To find, among 10 crystals that contain aluminium, the one with an elastic constant C12 of 56.18 GPa, within 2.00 GPa, I calculated the candidates one by one using PET-MAD-S 1.6+D3(BJ) in UPET 0.3.1.

From earlier calculations, the volume per atom of each candidate is already known, as the table below shows.

```
candidate,structure,volume per atom (Å³)
AlGaInP3,P3m1,21.79
AlGaInSb3,P3m1,30.58
Al5SbAs3P,R3m,23.30
AlGa2As3,I-4m2,22.50
Y2Sc3Al2N7,R3m,11.20
Al2InP2N,P3m1,18.37
Al5Sb4As,I-4,27.66
GaAlP2,P3m1,20.14
Y5AlP6,P-6m2,26.54
AlGa4As5,R3m,22.47
```

The choice was guided by earlier results for crystals that contain aluminium, where those with a larger volume per atom mostly have a lower elastic constant C12.

I started with AlGaInP3, whose elastic constant C12 came out at 47.83 GPa.

Being too low, the result pointed to a crystal with a smaller volume per atom. That was GaAlP2, at 20.14 Å³, with a result of 54.80 GPa.

This is therefore the crystal the search was meant to find, reached after two runs.